### Adjusting share of Sc replaced by Al to reach a target formation energy for YSc5N6 (C2/m)

Question: at which share of Sc replaced by Al does the formation energy of YSc5N6 (C2/m) reach -1.176 eV/atom, within 0.020 eV/atom? Answered with PBE calculations in VASP 6.6.1. Calculations can be done at 0, 20, 60, 80 and 100 % only.

Run 1 at 20 % yields -1.660 eV/atom.
The value is below the target, and the direction is not yet known. Second run at 60 % gives -1.331 eV/atom.
The last two points put the target near 79 % on a straight line. Run at 80 %, the nearest available, gives -1.218 eV/atom.
Still short of the target. Going further, to 100 %, gives -1.142 eV/atom.
No setting meets the tolerance. The target of -1.176 eV/atom lies between the results for 80 % and 100 %, two neighbouring settings, but neither is close enough. The closer one is 100 %, at -1.142 eV/atom. A straight line between the two results reaches -1.176 eV/atom at about 91 %.